## Matching a wanted volume per atom within crystals of space group P4mm that contain iridium

Which of 12 crystals of space group P4mm that contain iridium has a volume per atom of 14.25 Å³, within 0.07 Å³? Candidates are calculated one at a time, using PBE in GPAW. The mean atomic mass of all candidates is already at hand:

```
candidate,mean atomic mass (u)
PtIr3Si4,110.51
Pd3IrSi4,77.98
NiAgIr2,137.75
Al3CoNiIr,65.13
IrRuSiGe,98.50
Al3NiAgIr,73.29
Al3NiPtIr,87.82
Al3NiIrRu,72.15
PtIrRu3Si5,83.09
Al7Cu3Ir2Ru2,69.01
AlAgPtIr,130.54
TiTaNbIr9,170.98
```

Earlier results for crystals of space group P4mm that contain iridium show a trend. Those with a higher mean atomic mass mostly have a larger volume per atom. This guides the choice.

AlAgPtIr is calculated first. It gives 15.48 Å³. The value lies above the target. A candidate with a lower mean atomic mass is needed. Pd3IrSi4, at 77.98 u, gives 14.37 Å³. The linear estimate calls for a mean atomic mass near 72.30 u. The closest remaining candidate is Al3NiIrRu, with 72.15 u. The result is 13.18 Å³. Too low. Al3NiAgIr, with a higher mean atomic mass of 73.29 u, comes next. It yields 14.21 Å³. This is the crystal that was looked for. The search took four runs.